## Screening crystals that contain germanium by effective electron mass

We now seek, among 10 crystals that contain germanium, a crystal with an effective electron mass of 0.55 mₑ, allowing 0.01 mₑ. The effective electron mass is obtained with PBE in VASP for one candidate after another. The geometry of each crystal comes from an earlier relaxation with r2SCAN, which is a different method from the one used here.

The following table gives, for each candidate, the minimum direct gap obtained in earlier calculations.

\begin{tabular}{lrr}
\hline
candidate & structure & minimum direct gap (eV) \\
\hline
Ge3N4 & Fd-3m & 2.26 \\
GeSnTeSe & R3m & 0.45 \\
Hf3GeO8 & P312 & 4.56 \\
Si3GeO8 & P312 & 4.79 \\
SiGeO4 & P2\_1 & 4.56 \\
Sc2GeTe2Se2 & I-4m2 & 0.50 \\
SiGeO4 & Fmmm & 4.17 \\
SiGeO4 & P321 & 3.99 \\
Zn4SiGeO8 & I-4 & 2.50 \\
Si2GeO6 & C222 & 4.82 \\
\hline
\end{tabular}

In earlier results for crystals that contain germanium, the crystals whose minimum direct gap is larger mostly have an effective electron mass that is larger. This trend guides the choice.

The first candidate is Zn4SiGeO8, whose effective electron mass comes out as 0.30 mₑ.

The value falls short, so we pick Si2GeO6, whose minimum direct gap is larger at 4.82 eV. It yields 0.54 mₑ.

The result meets the target of 0.55 mₑ within the tolerance, and this crystal is the one sought.